### Locating a crystal with a given elastic constant C11 among crystals that contain tellurium

Which of 16 crystals that contain tellurium has an elastic constant C11 of 385.5 GPa, to within 8.0 GPa? We calculate the elastic constant C11 with PBEsol in VASP, one candidate at a time. For reference, the table below lists the mean nearest-neighbour distance of every candidate, taken from earlier calculations.

| candidate | structure | mean nearest-neighbour distance (Å) |
|---|---|---|
| KNaAl2Te4 | I422 | 2.84 |
| NaGaTe2 | I-42d | 2.74 |
| BeTe | wurtzite | 2.43 |
| NbAg3Te3Se | R3m | 2.60 |
| Al2CdTe4 | P-42m | 2.67 |
| Zn4Te3Se | P-43m | 2.54 |
| LaMg2Te3F | P-6m2 | 2.80 |
| Mg3CdTeS3 | P3m1 | 2.50 |
| CaPdTe | I4_1md | 2.80 |
| Al6TeO12 | R-3 | 1.88 |
| NaLiGeTeO6 | R3 | 1.96 |
| CsYTe2 | R-3m | 3.24 |
| Zn3HgTe2Se2 | P3m1 | 2.54 |
| Zn3Te2S | P3m1 | 2.47 |
| MnTe | zinc blende | 2.70 |
| Zn3CdTeS3 | P3m1 | 2.39 |

For crystals that contain tellurium, previous results suggest that the elastic constant C11 is mostly lower where the mean nearest-neighbour distance is larger. The choice is guided by this.

For the first candidate, Zn3HgTe2Se2, the calculation gives 76.4 GPa.

To bring the value up, we pick NaLiGeTeO6, whose mean nearest-neighbour distance of 1.96 Å is smaller. This yields 231.5 GPa.

The value is below the target, so we turn to a crystal with a smaller mean nearest-neighbour distance. For Al6TeO12, at 1.88 Å, the result is 380.9 GPa.

So this crystal is the answer, matching 385.5 GPa closely enough.